We want to find the biaxial strain in the (11-20) plane at which Y (hcp) has a volume per atom of 31.699 Å³, give or take 0.060 Å³. To get there, we run PBEsol in the unnamed plane-wave code. We can only run it at -1.5, -0.75, 0, +0.75 and +1.5 %, so those are the settings to pick from.

Starting at 0 %, we get 31.373 Å³. So far the result is too low. The physics helps here: stretching a crystal usually gives it more volume. Following that, we pick +1.5 %, which comes out at 32.023 Å³. A straight line through the last two runs hits the target at about +0.75 %. The nearest setting we can use is +0.75 %, which gives 31.695 Å³. That's within the tolerance of the target, so we can stop here.